The question is at which biaxial strain in the (010) plane the band gap of ScAl2GaN4 (Pm) equals 2.5 eV, to within 0.1 eV. It is answered by PBEsol calculations carried out in the unnamed plane-wave code. Runs are available only at the following settings: 0, +1.5, +3 and +4.5 %.

At 0 %, the calculated value is 3.2 eV. First run: boundary setting, value too high. Consequently only one direction is open. The next run, with +3 %, returns 2.7 eV. Assuming a linear dependence between the last two runs gives +4.2 %. The closest setting available, +4.5 %, yields 2.5 eV. The search is terminated: the tolerance is satisfied after three runs.